Searching films that contain cadmium for a chosen work function

Here are 10 films that contain cadmium. We want one whose work function comes to 3.83 eV, within 0.06 eV. Candidates are calculated one after another with PBEsol in VASP 6.6.1.

For each candidate, the mean nearest-neighbour distance comes from earlier calculations. They are listed below.

\begin{tabular}{lrrr}
\hline
candidate & crystal structure & film & mean nearest-neighbour distance (Å) \\
\hline
CdSnAsP(11-20) & R3m & 6.4 Å & 2.509 \\
CdAg3(100) & Pnnm & 5.0 Å & 2.838 \\
Li3Cd(110) & Fm-3m & 7.0 Å & 2.754 \\
Mg3Cd(10-11) & P6\_3/mmc & 11.0 Å & 3.026 \\
Mg2Zn3CdO6(10-10) & – & 10 Å, Cd at the surface & 2.059 \\
Li5Cd2Pd7(11-20) & – & 10 Å, Cd at the surface & 2.587 \\
MgInCd(010) & – & 9 Å, Cd at the surface & 3.097 \\
TiCd(100) & P4/nmm & 5.7 Å & 2.745 \\
Na2CdFeAs2(001) & P-4m2 & 21.6 Å & 2.773 \\
Li2CdGe2Sn(11-20) & R3m & 6.7 Å & 2.690 \\
\hline
\end{tabular}

For films that contain cadmium, the mean nearest-neighbour distance and the work function tend to move in opposite directions. Earlier results show that a larger mean nearest-neighbour distance mostly means a smaller work function. The search follows that hint. Starting with Mg2Zn3CdO6(10-10), we get 5.34 eV. This is above the target. A candidate with a larger mean nearest-neighbour distance should help, and Li5Cd2Pd7(11-20) has one, at 2.587 Å. Its result is 4.35 eV. Drawing a straight line through the last two results suggests a mean nearest-neighbour distance of about 2.864 Å. Next is CdAg3(100), which comes nearest with 2.838 Å. It returns 4.37 eV. Against expectation, the result for CdAg3(100) drifts away from the target. So the mean nearest-neighbour distance is only part of the picture. The search carries on. To bring the value down, the next candidate has a larger mean nearest-neighbour distance: Mg3Cd(10-11) (3.026 Å). It returns 3.84 eV. This crystal matches 3.83 eV closely enough. The search is over.